Which of 17 crystals of three elements has a band gap of 3.80 eV, within 0.20 eV? The band gap is calculated for one candidate at a time with TASK in VASP. The geometries come from a prior relaxation with HSE06. The candidates and their known mean atomic masses:

| candidate | mean atomic mass (u) |
|---|---|
| GaBN2 (R3m) | 27 |
| ScTaO4 (P2/c) | 48 |
| SiPbO4 (F-43m) | 50 |
| MgGeO3 (R-3) | 29 |
| LiGaO2 (R-3m) | 27 |
| K2CO3 (P6_3/mcm) | 23 |
| ZrSnO4 (I4_1md) | 46 |
| GaHO2 (R-3m) | 26 |
| MgZn2P2 (P-3m1) | 43 |
| Ga3SbN2 (Cmc2_1) | 60 |
| MgSiAs2 (I-42d) | 51 |
| Na3PSe4 (I-43m) | 52 |
| Na3VTe4 (P-43m) | 79 |
| MgSiO3 (Cmcm) | 20 |
| NbAlO4 (P2_12_12) | 31 |
| CaMg2Se3 (P-3m1) | 54 |
| Ga2TeS2 (I4_1md) | 66 |

Earlier calculations on crystals of three elements show mean atomic masses and band gaps mostly moving in opposite directions: a higher mean atomic mass tends to come with a smaller band gap. The search relies on this. For MgSiO3, the first candidate, the calculated band gap is 7.60 eV. The result lies above the target. A crystal with a higher mean atomic mass comes next, CaMg2Se3 (54 u), and gives 3.81 eV. This crystal is the one that was looked for, so the search ends after two runs.